At what pressure does the lattice parameter c of InCuAu2Sn4 (Pmn2_1) come to 7.679 Å (within 0.003 Å)? To find out, we ran PBEsol calculations in VASP. Runs can only be done at the following settings: 0, 0.5, 1 and 1.5 GPa.

Our first run is at 1.5 GPa, with a result of 7.635 Å. Given that pressure usually shortens the lattice parameters, and with the last value too low, the search moves on to 0.5 GPa. That run gives 7.679 Å. This falls inside the tolerance, so the search is finished.